The task is set for LaLuO3 (P3m1). At which biaxial strain in the (0001) plane does its mean nearest-neighbour distance come to 2.276 Å, within 0.001 Å? Calculations with WC in GPAW 26.7.0 are used to answer this. Runs are possible only at -2, -1, 0, +1 and +2 %.

The first run is made at 0 %. It gives 2.270 Å. +1 % is chosen next. The reason is that the current value is too low and stretching a crystal usually moves its atoms apart. The run at +1 % gives 2.273 Å.

A straight line through the last two runs reaches the target at about +2.0 %. The nearest available setting is +2 %. It gives 2.276 Å. The target of 2.276 Å is therefore reached within the tolerance. The search stops here.